Finding a match for a specified effective hole mass among crystals that contain selenium

To find a crystal among 11 crystals that contain selenium whose effective hole mass equals 1.149 mₑ within 0.040 mₑ, we calculated the effective hole mass candidate by candidate using PBEsol in the unnamed code.

Values of the minimum direct gap for all candidates are available from earlier calculations and are listed below.

```
candidate,minimum direct gap (eV)
Sc2SeS2 (I-4m2),0.5
Cd5TeSe4 (I-4m2),0.4
Pb6TeSe5 (P-6m2),0.8
ZnCu2SiSeS3 (Cm),1.0
Cd4Pb2SeS5 (P3m1),1.1
Ga2Se3 (P6_122),1.1
Zn3Cd2SeS4 (I-4m2),1.2
Zn3Cd3Se2S4 (P3m1),1.1
Zn5CdTe5Se (P3m1),0.4
MgCd5Te3Se3 (P3m1),0.4
MgCd2HgSe4 (I-42m),0.6
```

Since earlier results for crystals that contain selenium show that a larger effective hole mass is mostly found where the minimum direct gap is larger, the search was directed accordingly. For the first candidate, Zn5CdTe5Se, we obtain an effective hole mass of 0.242 mₑ. The value falls short of the target, and we therefore selected Cd4Pb2SeS5, whose minimum direct gap of 1.1 eV is larger. Its calculation gives 1.181 mₑ. This crystal is therefore the one sought, and the search ended after two runs.